This search targets a lattice parameter a of 5.95 Å, within 0.06 Å, among 11 crystals with the fluorite structure. Each candidate is calculated separately with LDA in GPAW.

The mean atomic mass of each candidate is already known and listed below.

<table>
<tr><th>candidate</th><th>mean atomic mass (u)</th></tr>
<tr><td>ZrO2</td><td>41.07</td></tr>
<tr><td>CO2</td><td>14.67</td></tr>
<tr><td>NbH2</td><td>31.64</td></tr>
<tr><td>SrF2</td><td>41.87</td></tr>
<tr><td>VH2</td><td>17.65</td></tr>
<tr><td>TiO2</td><td>26.62</td></tr>
<tr><td>LaH2</td><td>46.98</td></tr>
<tr><td>SiPb2</td><td>147.49</td></tr>
<tr><td>PtGe2</td><td>113.45</td></tr>
<tr><td>CdF2</td><td>50.14</td></tr>
<tr><td>TaH2</td><td>60.99</td></tr>
</table>

Prior data on crystals with the fluorite structure link a higher mean atomic mass with a larger lattice parameter a in most cases. This relation directs the search.

We start with CO2, which gives 4.38 Å. This is too low, so a crystal with a higher mean atomic mass follows: PtGe2, with 113.45 u. It gives 5.95 Å. PtGe2 gives 5.95 Å, which meets the target of 5.95 Å. In total, two runs were needed.